This search looks among 12 point defects in crystals that contain platinum for a defect formation energy of 1.039 eV within 0.100 eV. Candidates are taken one by one, and each is calculated with PBEsol in VASP.

From earlier calculations we already know the maximum shift of a host atom of every candidate, as the following table shows.

```
candidate	crystal structure	defect	max. shift of a host atom (Å)
Al2NiCuPt	P3m1	Cu vacancy, cell of 29 atoms	0.1
Fe2Ni3Pt3	P-4m2	Fe vacancy (next to 8 Ni and 4 Pt), −2% biaxial strain in the (001) plane, cell of 31 atoms	0.0
CoNiPt	P3m1	Co-on-Pt antisite, cell of 27 atoms	0.1
Pt4SiGe	C2/m	Ge-on-Si antisite, cell of 24 atoms	0.1
PdPtSi	I-4m2	Si-on-Pt antisite, +3% biaxial strain in the (001) plane, cell of 24 atoms	0.1
PtSn3SeS7	R3m	S vacancy (site 3 of 3), cell of 23 atoms	0.5
FeCo6Pt	P4/mmm	Co vacancy (next to 8 Co and 4 Pt), cell of 31 atoms	0.1
ZnPt3	Cu3Au type	Pt-on-Zn antisite, cell of 32 atoms	0.0
Y2Pt2SiTe	R3m	Y vacancy (10-fold site), cell of 23 atoms	1.0
Fe6CoPt	P4/mmm	Co vacancy, cell of 31 atoms	0.1
LaInPt4	I-4m2	La vacancy, +1% biaxial strain in the (001) plane, cell of 23 atoms	0.8
Ga3Pt5	Cmmm	Pt vacancy (next to 6 Ga and 6 Pt), cell of 31 atoms	0.1
```

Among point defects in crystals that contain platinum, a larger maximum shift of a host atom has mostly gone with a higher defect formation energy in earlier results. This guides which candidate to try next. The search begins with the S vacancy in PtSn3SeS7, for which the defect formation energy is 1.923 eV. Because the last result is too high, the next choice is the Cu vacancy in Al2NiCuPt, a crystal with a smaller maximum shift of a host atom (0.1 Å). It gives 1.033 eV. With this result inside the tolerance, the search stops here, after two runs.